**Worked problem: a target Young's modulus among crystals with the antifluorite structure**

Using PBEsol in Quantum ESPRESSO 7.5, candidates among 11 crystals with the antifluorite structure are calculated one by one until one has a Young's modulus within 5 GPa of 64 GPa. Given data: the mean nearest-neighbour distance of every candidate, taken from earlier calculations.

\begin{tabular}{lr}
\hline
candidate & mean nearest-neighbour distance (Å) \\
\hline
Li2Se & 2.5750 \\
Al2Ru & 2.5164 \\
Al2Ir & 2.5312 \\
Sr2Si & 3.2646 \\
Ir2Sb & 2.5993 \\
Al2Cu & 2.4760 \\
Li2O & 1.9842 \\
Ca2Pb & 3.2577 \\
Rb2Te & 3.6507 \\
Ag2S & 2.6375 \\
Al2Co & 2.4252 \\
\hline
\end{tabular}

For crystals with the antifluorite structure, earlier results suggest that a larger mean nearest-neighbour distance mostly comes with a lower Young's modulus. The candidates are picked with this in mind.

For Rb2Te, the first candidate, the calculation gives 15 GPa.

Below the target: a smaller mean nearest-neighbour distance is needed, and Ca2Pb, at 3.2577 Å, gives 50 GPa.

The result lies below the target, so Ag2S, whose mean nearest-neighbour distance is smaller at 2.6375 Å, is tried. It gives 30 GPa.

The rule of thumb fails for Ag2S, whose result moved away from the target. Since mean nearest-neighbour distance does not settle it alone, the search goes on. Since the value is too low, the search moves to a smaller mean nearest-neighbour distance. The choice is Al2Co (2.4252 Å), which gives 140 GPa.

A straight line through the last two results puts the target at a mean nearest-neighbour distance of about 2.5719 Å. Of the crystals left, Li2Se comes nearest (2.5750 Å) and gives 65 GPa.

This is the crystal that was looked for, so the search ends here.